# Picking a crystal from the films that contain sulfur by its surface energy

Target: a surface energy of 0.293 J/m², within 0.010 J/m², among 11 films that contain sulfur. Calculations are r2SCAN+D4 in the unnamed code, one candidate per run.

Earlier calculations give the following mean nearest-neighbour distances for the candidates:

\begin{tabular}{lrrr}
\hline
candidate & crystal structure & film & mean nearest-neighbour distance (Å) \\
\hline
Zn2Cd2SeS3(11-20) & R3m & 10.0 Å & 2.38 \\
In2S3(10-10) & R-3c & 7.6 Å & 2.47 \\
CdS(10-10) & wurtzite & 14.3 Å & 2.49 \\
Cu2SiS3(110) & Cmc2\_1 & 16.3 Å & 2.15 \\
ZnBe3TeSe2S(010) & Cm & 11.4 Å & 2.19 \\
CaCu2S2(11-20) & P-3m1 & 11.5 Å & 2.39 \\
Ag2S3(100) & Fdd2 & 9.0 Å & 2.25 \\
KAuS(100) & Cmcm & 9.4 Å & 2.60 \\
MgCdHg3S5(100) & Imm2 & 8.3 Å & 2.46 \\
MgCdS2(11-20) & P3m1 & 4.0 Å & 2.39 \\
AgGaS2(110) & I-42d & 10.2 Å & 2.30 \\
\hline
\end{tabular}

Previous results for films that contain sulfur link a larger mean nearest-neighbour distance with a lower surface energy in most cases, and I choose the next candidate with that in mind. The first candidate is Zn2Cd2SeS3(11-20), and its surface energy comes out as 0.524 J/m². The result is above the target, so I picked KAuS(100), with a larger mean nearest-neighbour distance of 2.60 Å. Result: 0.295 J/m². Close enough to 0.293 J/m². This is the one.